For Nb4AsP3 (Pmm2), which biaxial strain in the (001) plane brings the in-plane stress to 3.50 GPa, within 0.70 GPa? Each trial is a PET-OMat-S calculation in UPET 0.3.1. The available settings are -2, -1, +1 and +2 %. There are no runs at any other setting.

Starting point: -2 %, which gives -6.77 GPa. The value so far is too low. Since more stretching needs more tensile stress, the next setting to try is -1 %, on the side that this points to. It gives -3.23 GPa.

A straight line through the last two runs reaches the target at about +0.9 %. The nearest available setting is +1 %, which gives 3.36 GPa. That meets the target of 3.50 GPa within the tolerance, which ends the search.